Take AlIn2Sb2As (Imm2). We change its pressure until the lattice parameter a is 4.3409 Å, within 0.0050 Å. The calculations are PBE+D4, done in CP2K. Nothing between the listed points is computed. The available settings are 0, 1.5, 3 and 4.5 GPa.

The first run is at 0 GPa. It gives 4.4171 Å.

Right now we are too high. From physics, pressure usually shortens the lattice parameters. So the next run should use 1.5 GPa. That run gives 4.3784 Å.

The last two runs define a straight line. That line reaches the target around 3.0 GPa. So we go to 3 GPa, which gives 4.3431 Å.

This meets the target 4.3409 Å within the tolerance. No more runs are needed.